The aim is to find the pressure at which Rh (hcp) has a change in volume per atom of -2.030 %, to within 0.080 %. Calculations were carried out with r2SCAN in GPAW. Only the following settings can be computed: 1.5, 3, 4.5 and 6 GPa.

The first run, at 1.5 GPa, gives -0.538 %.

The value from the first run, taken at an end of the range, was too high. Since the search cannot go further in that direction, it proceeds to 4.5 GPa, where the value is -1.568 %.

According to a straight line through the last two values, the target should be met at roughly 5.8 GPa. The run at 6 GPa, the nearest setting available, gives -2.059 %.

The tolerance is satisfied with this run, which concludes the search after three runs.

For reference, the runs are summarised below in the order of their execution.

```
pressure (GPa)  change in volume (%)
1.5                           -0.538
4.5                           -1.568
6                             -2.059
```